The target is a volume per atom of 18.2 Å³ (within 0.1 Å³) for LaOs4As12 (Im-3). Calculations with r2SCAN in VASP locate the required pressure. Runs are available at 0, 3, 6 and 9 GPa and at no intermediate values.

The first run, at 0 GPa, gives 18.6 Å³. The value so far is too high. Since pressure lowers the volume per atom, the next run uses 6 GPa and gives 17.9 Å³. Next comes 3 GPa, the setting closest to the linear estimate of about 3.4 GPa. It gives 18.2 Å³. This lies within the tolerance of the target, so the search ends after three runs.